Finding the share of Si replaced by As that gives Ti3NbSi8 (Amm2) a chosen lattice parameter c

Which share of Si replaced by As gives Ti3NbSi8 (Amm2) a lattice parameter c of 13.4637 Å, within 0.0050 Å? To find out, we calculate the lattice parameter c with PBEsol in VASP at several settings. The choice is restricted to 0, 3.12, 6.25 and 12.5 %, since these are the only settings at which a run can be made.

At 3.12 %, the starting point, the result is 13.4753 Å. We are above the target, and one run cannot show the way. A second run, at 6.25 %, gives 13.5195 Å. The result moved the wrong way, so the next run is at 0 %, in the opposite direction. It gives 13.4518 Å. The target of 13.4637 Å lies between the results for 0 % and 3.12 %, two neighbouring settings, but neither result is within the tolerance. The closer of the two is 3.12 %, with 13.4753 Å. A straight line between the two results reaches the target at about 1.6 %.